Which of 10 films that contain palladium has a work function of 5.0 eV, within 0.1 eV? To find out, we calculate the work function with LDA in GPAW, one candidate at a time. Previous calculations provide a starting point: the mean nearest-neighbour distance of each candidate, shown here.

| candidate | crystal structure | film | mean nearest-neighbour distance (Å) |
|---|---|---|---|
| ZnPd(11-20) | R-3m | 7.1 Å | 2.52 |
| NiPdSiGe(010) | Pmn2_1 | 5.5 Å | 2.32 |
| Rb2PdTe2(100) | Immm | 4.0 Å | 2.81 |
| PdPtSe2S2(010) | P2_1/c | 8.3 Å | 2.30 |
| LaGa3Pd(100) | I-4m2 | 6.3 Å | 2.60 |
| PdSe2(100) | Pa-3 | 12.4 Å | 2.45 |
| CoPd(10-10) | P-3m1 | 6.8 Å | 2.44 |
| Li2AgPd(110) | Heusler | 4.2 Å | 2.63 |
| MnPdGe(10-10) | P-62m | 16.0 Å | 2.50 |
| NiPd(0001) | – | 8 Å, Pd at the surface | 2.41 |

Past results for films that contain palladium point the way, since a larger mean nearest-neighbour distance in these crystals has mostly come with a smaller work function.

The first candidate is NiPd(0001), with a work function of 5.5 eV. That is too high, so the next pick has a larger mean nearest-neighbour distance: ZnPd(11-20), at 2.52 Å. It gives 4.7 eV. The linear estimate from the last two results is a mean nearest-neighbour distance of about 2.48 Å. That makes MnPdGe(10-10), with 2.50 Å, the nearest remaining match, and it gives 4.8 eV. The result is below the target, so we turn to a crystal with a smaller mean nearest-neighbour distance, namely PdSe2(100) (2.45 Å), which gives 5.1 eV. This crystal fits the target of 5.0 eV, and the search ends here.